Target: a band gap of 1.732 eV for Zn2SiSnO6 (R3), within 0.030 eV. Setting: biaxial strain in the (11-20) plane. Method: PBEsol in SIESTA. Calculations are available only at 0, +1.2, +2.4 and +3.6 %.

Run one uses 0 % and gives 1.906 eV. The search began at an end of the available settings. That result exceeds the target. The next candidate is +2.4 %, on the only side left. It yields 1.570 eV. A linear estimate from the last two runs gives about +1.2 %. We run at +1.2 %, the closest setting, and obtain 1.745 eV. The tolerance is met, and the search ends here.

The following table gives every run in sequence.

```
strain (%)  band gap (eV)
0                   1.906
2.4                 1.570
1.2                 1.745
```